Search for the pressure at which Ti8Mo4CN3 (P-3m1) reaches a target density

At which pressure does the density of Ti8Mo4CN3 (P-3m1) reach 6.94 g/cm³, within 0.02 g/cm³? Calculations with MACE-MPA-0 in MACE answer this. Calculations can be run at 0, 4, 8, 12 and 16 GPa only.

The first run, at 0 GPa, gives 6.46 g/cm³. The current value is too low. It is known that pressure raises the density. The next setting is therefore 8 GPa, giving 6.70 g/cm³. A straight line through the last two runs reaches the target at about 16.0 GPa. The nearest available setting, 16 GPa, gives 6.93 g/cm³. This is within the tolerance. The search is complete after three runs.